Which of 12 crystals that contain aluminium has a mean nearest-neighbour distance of 2.5960 Å, within 0.0500 Å? Calculations with PBE in GPAW answer this, one candidate at a time.

What is known in advance is the mean atomic mass of each candidate, set out below.

| candidate | structure | mean atomic mass (u) |
|---|---|---|
| MnAlO3 | P-1 | 26.0 |
| Ba2Al4AsP3 | P2_1 | 55.0 |
| Al3As2P | C222_1 | 43.6 |
| Sr5Al9 | R-3m | 48.6 |
| Al2CdCu | P-3m1 | 57.5 |
| AlB3N4 | Amm2 | 14.4 |
| AlCu2Pt | C2/m | 87.3 |
| ZrHfAlN3 | P3m1 | 56.5 |
| Cs2AlAuI6 | P4/mmm | 125.1 |
| AlCo2Cu | P3m1 | 52.1 |
| Li2ZnAl | Heusler | 26.6 |
| Al2GaH9 | P-3m1 | 11.1 |

In earlier results for crystals that contain aluminium, the mean atomic mass and the mean nearest-neighbour distance have mostly risen together, so that a higher mean atomic mass points to a larger mean nearest-neighbour distance. This serves as a guide for the search.

The first candidate is Al3As2P, whose mean nearest-neighbour distance comes out as 2.4254 Å. As the last result is too low, we move to Ba2Al4AsP3, whose mean atomic mass is higher at 55.0 u, and obtain 2.5951 Å. This is the crystal that was sought, and the search ends here.